The question was which of 10 crystals that contain aluminium has a phonon-limited resistivity at 300 K of 7.2 μΩ cm, within 1.0 μΩ cm. We calculated the phonon-limited resistivity at 300 K for one candidate at a time with r2SCAN in the unnamed plane-wave code.

Earlier calculations had given the Drude plasma energy for every candidate, as shown in the following table.

| candidate | Drude plasma energy (eV) |
|---|---|
| TiAl (I4_1/amd) | 2.9 |
| ScHfAl (P4/nmm) | 2.8 |
| Al2CoIr (Heusler) | 4.1 |
| Hf2AlSi2 (Immm) | 4.4 |
| HfTaAl4 (F-43m) | 4.3 |
| Y3AlO (Pm-3m) | 4.0 |
| Al2Cu (P2_1/m) | 7.7 |
| Al5Ni (C2/m) | 7.5 |
| AlCuRh (half-Heusler) | 5.5 |
| Al3AuRu2 (P4/mmm) | 5.3 |

The choice followed earlier results for crystals that contain aluminium, in which a higher Drude plasma energy was mostly accompanied by a lower phonon-limited resistivity at 300 K.

1. The first candidate was Hf2AlSi2, and its phonon-limited resistivity at 300 K came out as 22.5 μΩ cm.
2. Since the result was too high, we chose AlCuRh, with a higher Drude plasma energy (5.5 eV). Its result was 22.7 μΩ cm.
3. The result of AlCuRh moved away from the target despite its Drude plasma energy, so the rule of thumb did not hold here. We continued. Since the result was too high, we chose Al5Ni, with a higher Drude plasma energy (7.5 eV). Its result was 7.2 μΩ cm.

So this was the crystal in question, found after three runs.